Among 10 films with (11-20) faces that contain arsenic, I searched for one with an ionisation energy of 5.4 eV, to within 0.1 eV, calculating candidates one by one with PBEsol in Quantum ESPRESSO. For reference, here is the band gap of every candidate from earlier calculations.

```
candidate           crystal structure                    film  band gap (eV)
Mg2AsI(11-20)                    P3m1                   4.1 Å           1.33
AlGa2In2As5(11-20)                R3m                   6.2 Å           0.28
Ga2In2SbAs3(11-20)                R3m                   6.4 Å           0.23
In3As2P(11-20)                   P3m1                   8.5 Å           0.97
GaIn4As5(11-20)                   R3m                   8.5 Å           0.89
Al3In2SbAs4(11-20)                R3m                   4.2 Å           1.61
SrZn2SbAs(11-20)                 P3m1                   6.5 Å           0.59
Al3B5As2N10(11-20)                  –  7 Å, As at the surface           2.01
Al3As2P(11-20)                   P3m1                   9.9 Å           0.75
Ga4SbAsN2(11-20)                    –  7 Å, Sb at the surface           0.55
```

The choice is guided by earlier results for films with (11-20) faces that contain arsenic, where a larger band gap has mostly come with a higher ionisation energy.

1. My first calculation is for Ga2In2SbAs3(11-20). The result is 4.9 eV.
2. To bring the value up I go to a larger band gap: Al3As2P(11-20) at 0.75 eV gives 5.4 eV.

That matches the target of 5.4 eV, so the search ends here after two runs.